**Search for the biaxial strain in the (001) plane that sets the volume per atom of Rb2SnO2 (P2_12_12_1)**

This section searches for the biaxial strain in the (001) plane that gives Rb2SnO2 (P2_12_12_1) a volume per atom of 25.53 Å³, with a tolerance of 0.04 Å³. All runs use PBE, as implemented in the unnamed code. Calculations are available only at -1.5, -1, -0.5 and 0 %.

We start at 0 %, which gives 25.88 Å³.

The value so far is too high. Since stretching a crystal usually gives it more volume, the next setting is -1 %, which gives 25.44 Å³.

The target lies between the results at -1 % and 0 %, so the next run is at -0.5 %, between the two. It gives 25.66 Å³.

The search ends without a match. Settings -1 % and -0.5 % are neighbours and bracket 25.53 Å³, yet both results fall outside the tolerance. The nearest result is 25.44 Å³, from -1 %, and a straight line between the two gives the target at roughly -0.80 %.